**Finding a crystal with a chosen formation energy among crystals of space group P4/mmm**

Among 9 crystals of space group P4/mmm, we search for one with a formation energy of -0.4643 eV/atom within 0.1000 eV/atom, calculating each candidate separately with r2SCAN in the unnamed plane-wave code.

Earlier calculations provide the mean nearest-neighbour distance of each candidate, as listed below.

```
candidate   mean nearest-neighbour distance (Å)
Y2Sc5InN8                                 2.287
BaNaTa2O6                                 2.178
Al5Co2Cu3                                 2.495
Al4GaCo5                                  2.447
Nb3AlCu2                                  2.755
GePbTeSe                                  3.026
Sr2TiBiO6                                 2.168
Ba3Hf2TaO9                                2.236
AlGaNi2                                   2.485
```

The next candidate was chosen using a trend from earlier results for crystals of space group P4/mmm: a larger mean nearest-neighbour distance mostly goes with a higher formation energy.

We start with GePbTeSe, which gives a formation energy of -0.1865 eV/atom. The value lies above the target. The next candidate, Nb3AlCu2, has a smaller mean nearest-neighbour distance of 2.755 Å and gives -0.0821 eV/atom. Against the rule of thumb, Nb3AlCu2 gives a result further from the target. The mean nearest-neighbour distance alone therefore does not decide the outcome, and the search goes on. Since the value is too high, the next candidate is Al5Co2Cu3, with a smaller mean nearest-neighbour distance of 2.495 Å. Its result is -0.3537 eV/atom. The last two results give a linear estimate of about 2.389 Å for the mean nearest-neighbour distance. Among the candidates left, Al4GaCo5 is closest with 2.447 Å, and its result is -0.4722 eV/atom. This is within the tolerance, and the search ended after four runs with this crystal.